Effective hole mass of W3MoSe7S (P3m1) as a function of biaxial strain in the (0001) plane

A series of optB88-vdW calculations with CP2K was used to identify the biaxial strain in the (0001) plane at which the effective hole mass of W3MoSe7S (P3m1) comes to 0.87 mₑ, within 0.01 mₑ. All structures used here were relaxed beforehand with rev-vdW-DF2. Calculations are available only at the following settings: -1, 0, +1 and +2 %.

The first run, at 0 %, gives 1.01 mₑ. This lies above the target. A second run at +2 %, needed to determine the direction of change, yields 0.87 mₑ. This agrees with the target of 0.87 mₑ within the tolerance, and the search ends after two runs.